Using the unnamed code with PBE, we vary the thickness of a hydrogen-capped film with (110) faces for C (diamond) until its band gap comes to 2.121 eV, within 0.030 eV. The available runs cover 3.8, 6.3, 8.8 and 11.4 Å and no other settings.

At 3.8 Å, the first result is 2.772 eV. Run one was made at the edge of the available settings. Its value was too high, which leaves settings on one side only. Setting 8.8 Å comes next and gives 2.124 eV. With this, the target is met and the search is complete.